### Finding the strain along [110] under uniaxial stress that gives BaSrTi2O6 (Fm-3m) a chosen transverse strain

Problem: find the strain along [110] under uniaxial stress for which the calculated transverse strain of BaSrTi2O6 (Fm-3m) lies within 0.03 % of -0.24 %. Method: rigid-ion Morse, in LAMMPS 22 Jul 2025. Only the following settings are available for runs: -1, -0.5, +0.5 and +1 %.

A first calculation at +0.5 % yields -0.13 %. Our current result is too high. We know that a crystal that is stretched in one direction usually shrinks across it, and this tells us to move to +1 %. There the value is -0.25 %.

The value falls within the tolerance, so no further runs are needed. In all, the search took two runs. If we interpolate between the runs, we find that -0.24 % itself would be reached near +0.958 %.